Using the unnamed code with rVV10, 10 crystals that contain tin are screened one at a time for a mean nearest-neighbour distance of 2.6891 Å, within 0.0200 Å.

Already available for all candidates is the mean atomic mass, shown below.

\begin{tabular}{lrr}
\hline
candidate & structure & mean atomic mass (u) \\
\hline
Ta2Sn2TeSeS6 & P3m1 & 83 \\
W2Sn2TeSe3S4 & P3m1 & 91 \\
SnO2 & CdI2 type & 50 \\
GeSnO2 & P4/nmm & 56 \\
ZnSnTe2 & P-6m2 & 110 \\
MoSnS4 & P-6m2 & 57 \\
Mn3Sn & P6\_3/mmc & 71 \\
Si3SnPbC3 & P3m1 & 56 \\
TiSn2Se2S4 & C2/m & 63 \\
GeSnTe3 & P2\_1/c & 115 \\
\hline
\end{tabular}

As earlier results for crystals that contain tin show, a higher mean atomic mass usually means a larger mean nearest-neighbour distance. Candidates are chosen with this in mind. Run 1: Mn3Sn, with 2.5416 Å. The value is below target. A higher mean atomic mass should help, so Ta2Sn2TeSeS6 (mean atomic mass 83 u) was run next and gives 2.5966 Å. A straight line through the last two results puts the target at a mean atomic mass of about 103 u. Of the remaining candidates, ZnSnTe2 comes nearest (110 u), and it gives 2.7937 Å. On a linear estimate, the target corresponds to a mean atomic mass of about 96 u. Running W2Sn2TeSe3S4, the closest remaining candidate at 91 u, gives 2.6135 Å. After four runs, the search ends without a candidate. The guiding rule and the data collected place the required mean atomic mass between 91 u and 110 u, and no remaining untried candidate lies there. Closest result: W2Sn2TeSe3S4, with 2.6135 Å.